Tuning the electron affinity of Sr3SiO (Pnma) by changing the thickness of a film with (100) faces

We searched for the thickness of a film with (100) faces at which Sr3SiO (Pnma) had an electron affinity of 1.82 eV, allowing a deviation of 0.02 eV. All runs used r2SCAN+rVV10 in the unnamed code. We could only run calculations at 3.5, 7.1, 10.6 and 14.1 Å, so we limited the search to these settings.

As a starting point we chose 3.5 Å. The result was 2.32 eV. We had started at one end of the range, and the result there was already too high. Because no setting lay further out on that side, the search could only continue in the other direction. The next run used 7.1 Å and returned 1.81 eV. That result fell within the tolerance of the target, and we ended the search after two runs.